Among 10 films that contain vanadium, the one with an ionisation energy of 6.62 eV is to be found, to within 0.10 eV. The candidates are calculated one at a time in CP2K with PBE. A different method, PBEsol, had been used to relax the crystal structures before these calculations were made.

From earlier calculations, the band gap is already available for every candidate. These values are shown below.

```
candidate      crystal structure    film  band gap (eV)
TaVCdO6(010)                  Cm   3.7 Å          2.671
HfVO4(100)                  Cmmm   6.5 Å          0.571
V2O5(010)                   Pmmn  11.6 Å          1.248
Na3VO4(100)                I-42m   7.5 Å          1.950
VGe2Sb(11-20)                R3m   3.6 Å          0.312
BiVO4(100)                P4/nbm   5.6 Å          2.436
VSbTe4(100)               Pmn2_1   3.6 Å          0.608
VGaC2(11-20)              P6_3mc   8.2 Å          0.536
V2CdO6(010)                 C2/m   7.1 Å          2.284
VAlC2(11-20)                 R3m   6.5 Å          0.585
```

For films that contain vanadium, the band gap and the ionisation energy have mostly risen together in earlier results: a larger band gap went with a higher ionisation energy. The next candidate is chosen on this basis. The first candidate is V2CdO6(010), for which an ionisation energy of 6.99 eV is obtained. The result lies above the target. For this reason V2O5(010) is taken next, as its band gap is smaller (1.248 eV). A value of 6.61 eV is obtained. This crystal is therefore the one that was looked for, and the search is complete.